For HgSe (zinc blende), the mean nearest-neighbour distance should reach 2.5487 Å, give or take 0.0040 Å. The setting varied is the pressure, and each run uses Stillinger-Weber in LAMMPS. Runs are available only at the following settings: 0, 2, 4 and 6 GPa.

The search starts at 4 GPa, which gives 2.5741 Å. Going to 6 GPa is the natural next step, because the value is too high and pressure usually brings the atoms closer together. The run at 6 GPa gives 2.5485 Å. That is within the tolerance, so the search ends here. An interpolation between the runs puts the point of exactly 2.5487 Å at about 5.98 GPa.